The following runs, performed with PBE+D3(BJ) in VASP, seek the biaxial strain in the (0001) plane that brings the maximum zone-centre phonon frequency without LO shift of PtSe2 (CdI2 type) to 216.34 cm⁻¹, with a tolerance of 0.50 cm⁻¹. Calculations are available only at the following settings: -4.5, -3, -1.5 and 0 %.

At -1.5 %, the initial calculation yields 219.55 cm⁻¹. As the result exceeds the target and the direction of change is not yet known, a further run follows at 0 %, giving 216.49 cm⁻¹. This is close enough to the target of 216.34 cm⁻¹ to satisfy the tolerance. The search therefore ends, having required two runs.